**Which of the point defects in crystals that contain silicon has the wanted maximum gap near the Fermi level?**

We have 9 point defects in crystals that contain silicon. We look for one with a maximum gap near the Fermi level of 1.11 eV, within 0.20 eV. Each candidate is calculated separately with HSE06, using the unnamed code. We already know the distance to the site's neighbours of every candidate from earlier calculations. The values are as follows.

| candidate | crystal structure | defect | mean distance to neighbours (Å) |
|---|---|---|---|
| Si | Cmcm | Fe-doped, cell of 36 atoms | 2.28 |
| MgSiN2 | Pna2_1 | 12.5% Sb | 2.40 |
| Mg2SiO4 | P-3m1 | Bi-doped, cell of 42 atoms | 2.08 |
| Si2N2O | Cmc2_1 | Mn-doped, cell of 40 atoms | 1.82 |
| WSi2 | P6_222 | Sn-doped, cell of 27 atoms | 2.70 |
| BaSi2 | Pnma | Na-doped, cell of 24 atoms | 2.98 |
| Y2Si2O7 | P2_1/m | B-doped, cell of 44 atoms | 1.47 |
| CdSiP2 | I-42d | Ge-doped, cell of 40 atoms | 2.60 |
| MgSiO3 | Pnma | S-doped, cell of 40 atoms | 2.19 |

Among point defects in crystals that contain silicon, a larger distance to the site's neighbours mostly goes with a smaller maximum gap near the Fermi level. This is known from earlier results, and it guides our choice.

Start with S-doped MgSiO3. Its maximum gap near the Fermi level is 6.01 eV.

This is too high. So we pick a crystal with a larger distance to the site's neighbours: Na-doped BaSi2, with 2.98 Å. It gives 0.35 eV.

Draw a straight line through the last two points. It meets the target near a distance to the site's neighbours of 2.87 Å. The closest remaining candidate is Sn-doped WSi2 (2.70 Å). The result is 0.33 eV.

The value for Sn-doped WSi2 went away from the target. The distance to the site's neighbours is clearly not the only factor. The search continues. We are too low. A crystal with a smaller distance to the site's neighbours should help. Ge-doped CdSiP2 has 2.60 Å and gives 0.93 eV.

This is the crystal sought. We found it after four runs.